Searching among sheets that contain zirconium for a chosen ionisation energy

We seek a crystal with an ionisation energy of 6.22 eV, within 0.05 eV, among 14 sheets that contain zirconium. Each candidate is calculated in turn with HSEsol, using VASP. The geometries used here come from an earlier relaxation with PBEsol. For each candidate, earlier calculations provide the band gap. They are summarised below.

| candidate | band gap (eV) |
|---|---|
| ZrPtSnSe6 | 1.36 |
| Zr3SnS8 | 0.77 |
| ZrS3 | 1.91 |
| ZrHfTiSnS8 | 1.45 |
| ZrMo2O8 | 4.72 |
| Zr2SeS3 | 1.43 |
| ZrHfSe2S2 | 1.08 |
| ZrTiSeS2O3 | 1.41 |
| Zr2Hf2TeSe3S4 | 0.62 |
| ZrHf4SnS12 | 1.51 |
| Zr2TiSnS8 | 1.42 |
| ZrHfSnSe6 | 0.70 |
| ZrS2 | 1.84 |
| ZrHfSnS6 | 1.82 |

In sheets that contain zirconium, the ionisation energy has mostly increased with the band gap in earlier results. The search relies on this tendency when choosing candidates.

The search starts with ZrHfSnS6, which gives 7.13 eV. The value exceeds the target, so the search moves to a smaller band gap. The next candidate, ZrHfSe2S2, has 1.08 eV. It yields 6.26 eV. This crystal meets the target of 6.22 eV within the tolerance. Two runs were needed in total.